This search goes through 8 crystals of three elements to find one whose minimum direct gap is 1.2 eV, within 0.1 eV. Candidates are run one at a time with revPBE+D3(BJ) in GPAW 26.7.0. The relaxation of the structures was carried out with r2SCAN, before the calculations reported here.

We already have the mean atomic mass for all candidates, as listed here.

```
candidate  structure  mean atomic mass (u)
Si7SnC8         P3m1                    26
AgInTe2        I-42d                   119
AlAgTe2        I-42d                    98
Zn2CdS3         P3m1                    57
GaAl3As4          Cm                    56
GaAgTe2        I-42d                   108
Cd3HgS4         P3m1                    83
LiCuS       P6_3/mmc                    34
```

For crystals of three elements, earlier results suggest that the minimum direct gap is mostly smaller when the mean atomic mass is higher. The choice of candidates follows this trend.

1. First up is AgInTe2, with a result of 0.2 eV.
2. The result is below the target. We move to a crystal with a lower mean atomic mass, Cd3HgS4 at 83 u, and obtain 0.7 eV.
3. A straight line through the last two results puts the target at a mean atomic mass of about 47 u. Of the candidates left, GaAl3As4 comes nearest (56 u), and it gives 1.2 eV.

This is the crystal the search was looking for.